### Screening crystals of space group Pmm2 for a given bulk modulus

This brief looks among 13 crystals of space group Pmm2 for one with a bulk modulus of 251.72 GPa, with a tolerance of 10.00 GPa. Runs use MACE-MPA-0 in MACE 0.3.16, one candidate at a time.

For each candidate, the volume per atom is already known from earlier calculations:

| candidate | volume per atom (Å³) |
|---|---|
| Nb2RuWC4 | 10.74 |
| TaMoN2 | 10.48 |
| YCuSO | 17.23 |
| NbMnNiIr | 14.30 |
| WSi3O8 | 9.16 |
| SrHgPCl | 30.20 |
| SrCaNb2O6 | 13.47 |
| Hg4Te2SeS | 33.02 |
| Zn4Te2SeS | 25.81 |
| Ti2TaAl3Co6 | 12.77 |
| AlGaSbP | 24.83 |
| Ti2Al6Co2NiCu | 13.63 |
| GaIn3As4 | 28.23 |

Guide for the choice: in earlier results for crystals of space group Pmm2, crystals with a larger volume per atom have mostly had a lower bulk modulus. I start with GaIn3As4, which gives 53.76 GPa. The result is below the target. Next is NbMnNiIr, whose volume per atom is smaller at 14.30 Å³. It gives 188.59 GPa. Too low. I pick WSi3O8, with a smaller volume per atom of 9.16 Å³, and get 253.22 GPa. This is the crystal I was looking for, so the search ends here.